## CdTiO3 (R-3): matching a target band gap by adjusting the pressure

This search asks which pressure gives CdTiO3 (R-3) a band gap of 4.292 eV, within 0.004 eV. The calculations are done with mBJ in VASP. Before these calculations, all structures had been relaxed with r2SCAN. Runs can be done at 0, 2, 4, 6 and 8 GPa, but not at any setting in between or beyond.

The search begins at 0 GPa, with a result of 4.223 eV. Starting at one end of the range gave a value below what we want. From here the search can only go one way, so we try 2 GPa. The result is 4.248 eV.

A linear estimate from the last two runs points to about 5.5 GPa. We use 6 GPa, the nearest setting we can run, and obtain 4.290 eV. That falls close enough to 4.292 eV, and the search is done.

The runs discussed so far are summarised below in the order they were done.

| pressure (GPa) | band gap (eV) |
|---|---|
| 0 | 4.223 |
| 2 | 4.248 |
| 6 | 4.290 |